We want to find the share of Ge replaced by Si that brings the gap between filled and empty levels of In2Ge2O7 (C2/m) to 2.917 eV, with a tolerance of 0.002 eV, using r2SCAN calculations in the unnamed code. Runs are available only at 0, 10, 16.67 and 25 %, and no intermediate settings may be used.

We begin at 10 % and obtain 2.828 eV. The result falls short of the target. To learn which way to go, we add a run at 16.67 %, which yields 2.910 eV. We are closer but not yet there, so we continue in the same direction to 25 %, where we find 2.921 eV. The settings 16.67 % and 25 % are neighbours among those available, and the target of 2.917 eV lies between their results, yet neither result falls within the tolerance. The closer of the two is 25 %, with 2.921 eV. A straight line drawn between the two results would reach the target at about 22.0 %.